### Screening crystals of space group R3m for a given mean nearest-neighbour distance

Which of 9 crystals of space group R3m has a mean nearest-neighbour distance of 2.38 Å, within 0.03 Å? The mean nearest-neighbour distance is calculated with PBEsol in VASP 6.6.1, one candidate at a time. The candidates and their known mean atomic masses:

\begin{tabular}{lr}
\hline
candidate & mean atomic mass (u) \\
\hline
Zn2Cd2TeSe2S & 84.1 \\
Mg2ZnCd2Te5 & 97.7 \\
NaVS2 & 34.5 \\
VSi4C5 & 22.3 \\
AlBSb2 & 70.3 \\
GeSnTe2 & 111.6 \\
Ge2SnPb & 117.8 \\
Y4GaN5 & 49.5 \\
ZnHgO2 & 74.5 \\
\hline
\end{tabular}

Earlier results for crystals of space group R3m show that those with a higher mean atomic mass mostly have a larger mean nearest-neighbour distance. This guides the choice of candidates. First, VSi4C5 is calculated. Result: 1.89 Å. Below target, so the next candidate is AlBSb2, with a higher mean atomic mass of 70.3 u. It gives 2.39 Å. The search ends with this crystal.